# Selecting from point defects in crystals that contain selenium by change in volume per atom

Candidates from 12 point defects in crystals that contain selenium are calculated one by one with r2SCAN+rVV10 in VASP 6.6.1 until one has a change in volume per atom of −0.858 % within 0.200 %. The distance to the site's neighbours of each candidate, known from earlier calculations, is listed below.

```
candidate	crystal structure	defect	mean distance to neighbours (Å)
GeSe	Pnma	C-doped, cell of 32 atoms	1.95
Mo2TeSe3	Imm2	12.5% Bi	2.77
Bi2SeO5	Aem2	Ge-doped, cell of 32 atoms	1.82
Mo4Te7Se	P3m1	4.76% Sb	2.73
TaInSe2	P-6m2	25% Ga	3.28
HfSe2	CdI2 type	Pb-doped, cell of 27 atoms	2.83
WMoTe2Se2	Pm	25% I	2.87
ZrHfSe2S2	P3m1	As-doped, +1% biaxial strain in the (0001) plane, cell of 24 atoms	2.65
NbWSe4	P-3m1	16.7% Bi	2.84
Pt2Se3S	P3m1	16.7% Br	2.72
ZrHf2Se4S2	P3m1	Sc-doped, cell of 36 atoms	2.63
GeSe2	CdI2 type	25% P	2.39
```

For point defects in crystals that contain selenium, earlier results indicate that the change in volume per atom is mostly larger where the distance to the site's neighbours is larger. This guides the choice.

For the first candidate, GeSe2 with 25% P, the change in volume per atom is −4.926 %.

The value falls short of the target, so WMoTe2Se2 with 25% I, with a larger distance to the site's neighbours of 2.87 Å, comes next and gives 6.199 %.

Linearly, the last two results point to a distance to the site's neighbours of about 2.57 Å. Among the remaining candidates, Sc-doped ZrHf2Se4S2 (2.63 Å) is closest. It gives −1.094 %.

A straight line through the last two results puts the target at a distance to the site's neighbours of about 2.64 Å. Of those left, As-doped ZrHfSe2S2 (2.65 Å) comes nearest and gives −0.720 %.

This is the crystal sought, and the search ends.